Using GPAW with PBE, candidates among 14 crystals of space group Fm-3m are calculated one by one until one has a degree of spin polarisation near the Fermi level of 26.81 %, within 4.00 %.

The mean atomic mass, already known, is listed for each candidate:

| candidate | mean atomic mass (u) |
|---|---|
| Y2MnFeO6 | 38 |
| Mn6AlGaC2 | 45 |
| CrMoSe6 | 78 |
| AlRu3 | 83 |
| Sc2MnFeO6 | 30 |
| Ti3Ta | 81 |
| CoGe2TeO6 | 43 |
| Ba2ZnOsO6 | 63 |
| VMoCl2F6 | 33 |
| ZrCrF6 | 32 |
| VCrCl2F6 | 29 |
| Cd2CoTeO6 | 51 |
| La2MnFeO6 | 48 |
| La2CoSnO6 | 55 |

Among crystals of space group Fm-3m, a higher mean atomic mass mostly goes with a lower degree of spin polarisation near the Fermi level, according to earlier results. The choice follows this. First candidate: Ba2ZnOsO6, with a degree of spin polarisation near the Fermi level of 94.06 %. The result is above target. Next comes AlRu3, whose mean atomic mass is higher at 83 u, and it gives 9.49 %. On a linear estimate, the required mean atomic mass is about 79 u. The nearest remaining crystal, CrMoSe6 with 78 u, gives 24.08 %. This is the crystal that was looked for, so the search stops here.